The question is which pressure brings the volume per atom of Ag3AsSe3 (R3c) to 20.61 Å³, within 0.20 Å³. Calculations with r2SCAN in VASP answer it. The available settings are 0, 1.5, 3, 4.5 and 6 GPa. No others can be run.

The search starts at 0 GPa. The result is 23.91 Å³.
The value so far is too high. It is known that pressure lowers the volume per atom. This points to 3 GPa. The run there gave 21.95 Å³.
The linear estimate from the last two runs is about 5.1 GPa. The closest setting on offer is 4.5 GPa. The result is 21.27 Å³.
A straight line through the last two results points to roughly 6.0 GPa. The next run uses 6 GPa, the nearest setting. It yields 20.69 Å³.
This is close enough to 20.61 Å³. The search is complete.

The table lists every run described above, in the order made.

| pressure (GPa) | volume per atom (Å³) |
|---|---|
| 0 | 23.91 |
| 3 | 21.95 |
| 4.5 | 21.27 |
| 6 | 20.69 |